A search was made for the biaxial strain in the (001) plane at which the volume per atom of BaSrTi2O6 (Fm-3m) equals 12.961 Å³ to within 0.040 Å³, using PET-OMat-S as implemented in UPET. Only the settings 0, +1.5, +3 and +4.5 % can be examined, as the runs are restricted to these values.

The value obtained at 0 %, the starting point, is 12.704 Å³.

Because stretching a crystal usually gives it more volume, a result that is too low points to the side of the range where +3 % lies, and the run at that setting gave 13.223 Å³.

According to a linear estimate from the last two runs, the target lies near +1.5 %. At +1.5 %, the nearest setting available, the calculation yields 12.958 Å³.

This lies within the tolerance, and the search ended there.